We ask at which number of layers the minimum direct gap of BN (Fmm2) reaches 4.56 eV, within 0.03 eV, and answer this with calculations using LDA in GPAW 26.7.0. The crystal structures rest on a relaxation with rev-vdW-DF2, carried out before the present calculations. We restrict the runs to 1, 2, 3 and 4 layers, and no intermediate settings are computed.

The search starts at 4 layers, where the result is 3.92 eV. With the first run at the edge of the range and its value too low, every remaining candidate lies on one side. The search turns to 2 layers and obtains 4.21 eV.

We continue in the same direction to 1 layer, since the last step did not go far enough. It gives 4.55 eV. The value now falls within the tolerance, which ends the search after three runs.